The question: at which strain along [1-100] under uniaxial stress does the uniaxial stress of GeTe (R3m) reach -0.464 GPa, within 0.040 GPa? Calculations with MACE-MPA-0 in MACE answer it. Only the settings -1, -0.5, +0.5 and +1 % are open to us.

We begin at +1 %. The result is 0.431 GPa. So far the value is too high. We know that more stretching needs more tensile stress. The search therefore moves to -0.5 %. The result is -0.232 GPa. Draw a straight line through the last two results. It meets the target near -1.02 %. We run the nearest setting, -1 %, and get -0.460 GPa. That result is close enough to the target of -0.464 GPa. The search stops here.